In this part we want to find the pressure at which the mean nearest-neighbour distance of YNi4B (P6/mmm) reaches 2.2108 Å, within 0.0020 Å. To answer this we ran calculations with PBEsol in Quantum ESPRESSO. The runs were limited to 0, 2.5, 5, 7.5 and 10 GPa, so no other settings were available to us.

We started at 0 GPa and got 2.2273 Å.

Since pressure usually brings the atoms closer together and our value was too high, it made sense to try 2.5 GPa next. That run gave 2.2186 Å.

A straight line through the last two runs reaches the target at about 4.7 GPa. The nearest setting we can use is 5 GPa, and it gives 2.2109 Å.

That lies within the tolerance of the target, so no more runs are needed.